Question: at which strain along [1-100] under uniaxial stress does the band gap of AlIn2As3 (P3m1) reach 0.86 eV, within 0.01 eV? Calculations with HSE03 in VASP 6.6.1 answer it. All calculations use structures relaxed earlier with PBEsol. Runs are possible only at the following settings: -3, -2, -1 and 0 %.

First run: −3 %, giving 0.77 eV. The value from the first run, taken at an end of the range, is too low. This leaves the settings on one side only, and −2 % comes next, giving 0.82 eV. A linear estimate from the last two runs gives about −1.2 %. The next run uses the nearest setting, −1 %, and gives 0.86 eV. This lies within the tolerance of the target, so no further run is needed. Total: three runs.